For NaBr (rock salt), the minimum direct gap depends on the pressure. The search seeks a minimum direct gap of 6.955 eV, within 0.020 eV. The calculations use ABINIT 10.8.3 with G0W0@PBE. The crystal structures had been relaxed with r2SCAN before these calculations. Calculations are available only at 0, 1.5, 3 and 4.5 GPa.

At 0 GPa, the first result is 6.621 eV. A result that is too low at an extreme setting leaves settings on one side only. The search therefore continued with 1.5 GPa. This run gave 6.806 eV.

The last two runs define a straight line. It meets the target at about 2.7 GPa. The next run is at 3 GPa, the nearest setting. The result is 6.944 eV. The value is within the tolerance of the target, so the search stopped.

The following table summarizes the runs. Their order is the order in which they were made.

```
pressure (GPa)  minimum direct gap (eV)
0                                 6.621
1.5                               6.806
3                                 6.944
```